Calculations at the PBEsol level with GPAW 26.7.0 were used to find the thickness of a hydrogen-capped film with (110) faces for which the minimum direct gap of SiGe2Sn (I-42d) equals 1.1 eV to within 0.1 eV. No runs are possible at settings other than 4.1, 6.2, 8.2 and 10.3 Å.

The search was started at 4.1 Å, where 2.0 eV was found.

The first run sat at the edge of the available settings and exceeded the target. The search therefore moved inward to 6.2 Å, where the result was 1.4 eV.

As the target had not yet been reached, the setting was moved further to 8.2 Å, where 1.1 eV was obtained.

This result agrees with the target within the tolerance, so that no further runs were required.